# Matching a required mean nearest-neighbour distance within a set of crystals that contain nickel

Using PBE in SIESTA 5.4.2, the mean nearest-neighbour distance is calculated for one candidate after another, in order to find which of 14 crystals that contain nickel reaches 2.470 Å within 0.010 Å.

For each candidate, the already known mean atomic mass is listed below.

| candidate | mean atomic mass (u) |
|---|---|
| LiNi6P4 (P-6m2) | 43.9 |
| CoNiCu2 (Pmm2) | 61.2 |
| MnCoNiSi (F-43m) | 50.2 |
| CoNi3SiGe3 (Pm) | 60.1 |
| CoNi2RuSi8 (Cm) | 41.8 |
| Al3CoNi2 (P2/m) | 42.9 |
| NiAg2Sn (Pmmn) | 98.3 |
| Fe4Co3Ni (P4/mmm) | 57.4 |
| Ni3Pd3Si2Ge (P-6) | 69.3 |
| NiCu7Ag2Pt2 (Pmmm) | 92.5 |
| Ni3PtSi8 (R-3m) | 49.7 |
| Ni2Ir3Ru (P3m1) | 132.5 |
| Li3VNi3O8 (R-3m) | 25.1 |
| NiPtSi4 (R-3m) | 61.0 |

Since earlier results for crystals that contain nickel show that a higher mean atomic mass mostly accompanies a larger mean nearest-neighbour distance, this relation serves as a guide in choosing among the candidates.

Starting with NiCu7Ag2Pt2, the calculated mean nearest-neighbour distance is 2.602 Å.

The value is too high. Taking CoNiCu2 next, whose mean atomic mass is 61.2 u and thus lower, gives 2.488 Å.

A straight line through the last two results puts the target at a mean atomic mass of about 56.3 u. Of the crystals left, Fe4Co3Ni comes nearest, with 57.4 u. It gives 2.471 Å.

The result matches the target of 2.470 Å within the tolerance, so this crystal is the one looked for, found after three runs.